At what thickness of a film with (11-20) faces does the minimum direct gap of MgZnSe2 (R3m) come to 4.18 eV, within a tolerance of 0.02 eV? This is settled by calculations at the GLLB-SC level in GPAW. Structural relaxation had been carried out in advance with PBEsol. Calculations are, however, available only at 6.1, 8.2, 10.2 and 12.2 Å, so the answer must be drawn from these settings alone.

Starting at 8.2 Å, one obtains 4.13 eV. The value falls short of the target. Since one run alone does not reveal the direction of change, a further calculation is performed at 12.2 Å, yielding 3.79 eV. The direction was wrong. A run at 6.1 Å, on the opposite side, gives 4.18 eV. After three runs, the setting 6.1 Å yields 4.18 eV, which satisfies the target of 4.18 eV.